Our aim is a crystal with a minimum direct gap of 0.949 eV, within 0.100 eV, among 13 sheets that contain zirconium. We calculate candidates one after the other with PBE in VASP 6.6.1. For each candidate, the mean nearest-neighbour distance is already known from earlier calculations:

```
candidate    mean nearest-neighbour distance (Å)
ZrHf2SeS5                                   2.56
ZrSnF6                                      2.08
Zr2Se3S3                                    2.45
Zr2SeS3                                     2.60
ZrTiSnS6                                    2.49
Zr3TeS5                                     2.61
ZrHf3Te4Se4                                 2.75
ZrSn3Se4S4                                  2.64
ZrHf3S8                                     2.55
ZrSn2Se5S                                   2.68
ZrPtSe3S                                    2.53
ZrMo2O8                                     1.79
ZrHf2TiS8                                   2.51
```

For sheets that contain zirconium, earlier results show that the minimum direct gap mostly falls as the mean nearest-neighbour distance rises, with a larger mean nearest-neighbour distance giving a smaller minimum direct gap. This steers the search.

The first candidate is ZrSn2Se5S, and its minimum direct gap comes out at 0.686 eV. The last value lies below the target, so the next candidate needs a smaller mean nearest-neighbour distance. We choose ZrSn3Se4S4 (2.64 Å), which gives 0.761 eV. We are below the target and move to a smaller mean nearest-neighbour distance: Zr2SeS3, at 2.60 Å, yields 0.894 eV. This crystal is the one the search looks for, so it ends here.